The target is an effective electron mass of 0.401 mₑ, with a tolerance of 0.040 mₑ. The candidates are 15 crystals of three elements. The effective electron mass comes from r2SCAN+rVV10 calculations in VASP, one crystal at a time. r2SCAN was used for the preceding structure relaxation.

Earlier calculations give the band gap of each candidate. They are listed below.

```
candidate           band gap (eV)
Ga7As6P (R3m)                 1.1
AlB4N5 (R3m)                  3.4
Ge5SnN8 (R-3m)                1.8
Zn3Te2Se (P3m1)               1.1
ZrSi3C4 (P3m1)                0.9
Cs2SiF6 (Fm-3m)               8.0
BaCu2S2 (I4/mmm)              0.7
Y2Si2Se7 (C2/m)               0.8
YAlO3 (P6_3/mmc)              4.3
NaBiTe2 (I4_1/amd)            0.6
Yb4Se3S (Pm-3m)               2.3
Cd3Te2S (Cm)                  0.7
Al3Ga5N8 (P3m1)               3.0
ThTi2O6 (C2/c)                3.7
K3SiF7 (P4/mbm)               7.1
```

Earlier data on crystals of three elements link the band gap to the effective electron mass. A larger band gap there mostly means a larger effective electron mass. This directs the search.

First candidate: K3SiF7, with an effective electron mass of 0.542 mₑ.

Too high. YAlO3 is chosen next for its smaller band gap of 4.3 eV. The result is 0.411 mₑ.

The crystal meets the target. No further candidates are needed.